# Finding the biaxial strain in the (10-10) plane that gives Ba2TaBiO6 (R-3) the wanted density

I want to find the biaxial strain in the (10-10) plane at which Ba2TaBiO6 (R-3) has a density of 8.22 g/cm³, to within 0.01 g/cm³. The runs use PBEsol in the unnamed plane-wave code. The calculations can be set up at -2, -1, 0, +1 and +2 %, and at no other settings.

At -2 % the result is 8.30 g/cm³. So far the result is too high. It is known that stretching a crystal usually lowers its density. That points to 0 % as the next setting, and it gives 8.13 g/cm³.

From the last two runs, a linear estimate gives -1.1 %. The closest setting available is -1 %, and it gives 8.21 g/cm³. This lies within the tolerance of the target, so the search ends here.